Which of 8 crystals that contain hafnium has an effective hole mass of 0.810 mₑ, within 0.050 mₑ? The effective hole mass is calculated for one candidate at a time with PBE in CP2K. All calculations start from geometries previously relaxed with r2SCAN. The table below lists the minimum direct gap of each candidate, taken from previous calculations.

| candidate | structure | minimum direct gap (eV) |
|---|---|---|
| YHf2TaO8 | I-4 | 4.043 |
| ZrHfPb2O6 | Fm-3m | 2.410 |
| HfSiSe4 | I4_1/amd | 0.798 |
| HfSiS4 | I4_1/amd | 1.722 |
| BaSrHfPbO6 | F-43m | 2.475 |
| Hf3TiO8 | I-42m | 3.547 |
| ScHf2TaO8 | I-4 | 4.078 |
| Zr3HfSe8 | P1 | 0.774 |

In earlier results for crystals that contain hafnium, the minimum direct gap and the effective hole mass mostly rise together, so that a larger minimum direct gap tends to accompany a larger effective hole mass. This informs the choice of candidate.

The first result, for HfSiS4, is 0.962 mₑ. The value lies above the target. Moving to a smaller minimum direct gap, the next choice is HfSiSe4 (minimum direct gap: 0.798 eV), with the result 0.842 mₑ. With this result inside the tolerance, the crystal is identified and the search stops.